We want the pressure at which Li2Te (antifluorite) has a mean nearest-neighbour distance of 2.79 Å, to within 0.01 Å. The runs below use r2SCAN in GPAW. For this question, the choice is limited to 0, 0.5, 1 and 2 GPa, since those are the only settings at which runs are possible.

The first run, at 0 GPa, gives 2.83 Å. At this point the result is too high. It is known that pressure usually brings the atoms closer together. Following that, the next run uses 0.5 GPa, and the value there is 2.81 Å. Drawing a straight line through the last two results, the target falls at about 1.00 GPa. The nearest setting we can use is 1 GPa. It gives 2.79 Å. That result is close enough to the target, and the search ends.